The aim was a band gap of 1.992 eV for MoO3 (single layer), within 0.030 eV, by varying the biaxial strain in its plane. Calculations used PBEsol in Quantum ESPRESSO. Only -1.2, 0, +1.2 and +2.4 % are available as settings for the runs.

The first run, at 0 %, gives 1.653 eV. Since the result is too low, we tried +2.4 % to see the trend. It gives 2.004 eV. This lies within the tolerance, which ends the search after two runs. The exact value of 1.992 eV corresponds to about +2.32 %, interpolated between the runs.